### The density across crystals that contain iridium: finding a match to a target

The task is to find, among 10 crystals that contain iridium, a crystal whose density is 15.080 g/cm³ to within 0.400 g/cm³. Candidates are computed one by one with PBE in VASP. As a guide, the following table lists the mean atomic mass of each candidate, which is known beforehand.

| candidate | structure | mean atomic mass (u) |
|---|---|---|
| IrRuSi3 | P4/mmm | 76 |
| IrAs | CsCl type | 134 |
| Be5Ir | P-62m | 40 |
| LaCuIr4 | F-43m | 162 |
| Ir3P | ReO3 type | 152 |
| Be5Ir | P6/mmm | 40 |
| RhIr2 | P-3m1 | 162 |
| Al4Ir | P4/mmm | 60 |
| LiIrP4 | F-43m | 54 |
| Pd3IrGe | Cm | 117 |

Earlier results for crystals that contain iridium show that those with a higher mean atomic mass mostly have a higher density. This guides the choice of the next candidate. We calculate Al4Ir first and obtain 6.045 g/cm³. The value is below the target, so we turn to a crystal with a higher mean atomic mass. For LaCuIr4, at 162 u, the result is 15.105 g/cm³. This result is within the tolerance of the target value, so the search stops, having needed two runs.